**Screening crystals that contain bismuth by formation energy**

We search 10 crystals that contain bismuth for a formation energy of -2.6146 eV/atom, within 0.1000 eV/atom. Each candidate is calculated in turn with PBE in VASP. The table below lists the volume per atom of each candidate from earlier calculations.

\begin{tabular}{lr}
\hline
candidate & volume per atom (Å³) \\
\hline
InNi3AgBi (P-6m2) & 16.570 \\
LuYBiAs (R3m) & 27.197 \\
NaZr2BiO6 (P4mm) & 14.723 \\
KHf2BiO6 (P4/mmm) & 14.016 \\
Ga3BiN2 (I-4m2) & 17.596 \\
Ta2NbBiO10 (Pm) & 14.884 \\
Bi4P (I4/mmm) & 28.533 \\
BaMnPbBi (Imm2) & 33.017 \\
Sn5Bi (R-3m) & 31.829 \\
InCuAu2Bi (P3m1) & 21.833 \\
\hline
\end{tabular}

Earlier results for crystals that contain bismuth show that those with a larger volume per atom mostly have a higher formation energy. This guides the choice.

1. BaMnPbBi is calculated first. The formation energy is -0.2297 eV/atom.
2. Too high. Next is Ga3BiN2, whose volume per atom is smaller at 17.596 Å³. The result is -0.0542 eV/atom.
3. Ga3BiN2 did not follow the expected trend. Its result moved away from the target, so the volume per atom does not explain everything. The search continues. To bring the value down, a crystal with a smaller volume per atom is chosen. This is KHf2BiO6 (14.016 Å³), which gives -2.6382 eV/atom.

This is the crystal sought. The search ends after three runs.